Among 9 crystals that contain gold, one was sought whose maximum zone-centre phonon frequency without LO shift came to 538.78 cm⁻¹, to within 20.00 cm⁻¹. The candidates were calculated one by one with PBEsol, using the unnamed plane-wave code. For each candidate, the mean nearest-neighbour distance was available from previous calculations, as the table shows.

| candidate | structure | mean nearest-neighbour distance (Å) |
|---|---|---|
| CuAuPd4Sn2 | Pmmm | 2.77 |
| InAu2 | I4/mmm | 2.82 |
| Au3Pt | Cu3Au type | 2.86 |
| LaAuO3 | R-3c | 2.18 |
| Ti2AlAuO6 | P4/mmm | 2.02 |
| AuP2 | P2_1/c | 2.27 |
| AlInAu6 | P4/mmm | 2.85 |
| AuSn | NiAs type | 2.82 |
| BaAu5 | P6/mmm | 2.86 |

In choosing among the candidates, use was made of earlier results for crystals that contain gold: those with a larger mean nearest-neighbour distance had mostly shown a lower maximum zone-centre phonon frequency without LO shift.

The first crystal calculated was CuAuPd4Sn2. Its maximum zone-centre phonon frequency without LO shift came out at 201.18 cm⁻¹. Since the result was too low, the search moved to AuP2, a crystal with a smaller mean nearest-neighbour distance of 2.27 Å. Its value was 451.84 cm⁻¹. Too low a value led to LaAuO3, whose mean nearest-neighbour distance of 2.18 Å was smaller. The calculation gave 532.19 cm⁻¹. With this, the crystal in question had been found, and the search concluded.